## Selecting a crystal from crystals that contain arsenic by its minimum direct gap

To find which of 10 crystals that contain arsenic reaches a minimum direct gap of 2.15 eV within 0.06 eV, the candidates are calculated in turn with LDA in SIESTA 5.4.2. For each candidate, the volume per atom is already known from previous calculations and is listed below.

\begin{tabular}{lr}
\hline
candidate & volume per atom (Å³) \\
\hline
AlGaSbAs (P3m1) & 25.36 \\
CdAs2O6 (P-31m) & 10.99 \\
Mg3AsH3 (Pm-3m) & 16.52 \\
ZnGeAsP (I2\_12\_12\_1) & 20.93 \\
NaZnAs (P4/nmm) & 18.93 \\
Ga2In2AsP3 (Pmm2) & 22.98 \\
Al2In3As3P2 (R3m) & 24.61 \\
Al3SbAsP (P3m1) & 23.74 \\
Al4As3P (Cm) & 21.93 \\
Al2CuAsTe2 (I-4m2) & 25.06 \\
\hline
\end{tabular}

The choice of candidates is guided by earlier results for crystals that contain arsenic: there, a larger volume per atom mostly comes with a smaller minimum direct gap. The first candidate is ZnGeAsP, with a calculated minimum direct gap of 0.73 eV. The result is below the target. The search therefore moves to a crystal with a smaller volume per atom, CdAs2O6 (10.99 Å³), which gives 2.14 eV. That meets the target of 2.15 eV within the tolerance, and the search stops after two runs.